Search over the pressure for a target minimum direct gap of RbBr (rock salt)

The question was at which pressure RbBr (rock salt) would have a minimum direct gap of 4.578 eV, to within 0.030 eV. Calculations with PBEsol in CP2K were used to answer it. Calculations could be done only for the settings 0, 1.5, 3 and 4.5 GPa, and no values between or beyond these were available.

The first setting tried was 0 GPa, and the result was 4.083 eV. The value from the first run was too low, and that run had been made at one end of the range of settings. This left only settings on one side, and of these 3 GPa was run next, giving 4.452 eV.

The last two runs, joined by a straight line, pointed to about 4.0 GPa. Since the nearest available setting was 4.5 GPa, the run was made there. It gave 4.590 eV. As this was close enough to 4.578 eV, the search was finished.